We require the pressure that brings the band gap of PbTiO3 (P4mm) to 1.47 eV (tolerance 0.06 eV). Runs were made with the unnamed plane-wave code at the PBE level. Runs are limited to -2, -1, 0, 3, 7, 15, 30, 50, 75 and 100 GPa, and no intermediate settings are available.

A first calculation at 75 GPa yields 1.07 eV. That is too low. To establish the direction, a second run at 100 GPa was made, giving 0.86 eV. Drawing a straight line through the two most recent results puts the target near 27.4 GPa. At 30 GPa, the closest available setting, the result is 1.44 eV. The value falls within tolerance, which concludes the search after three runs.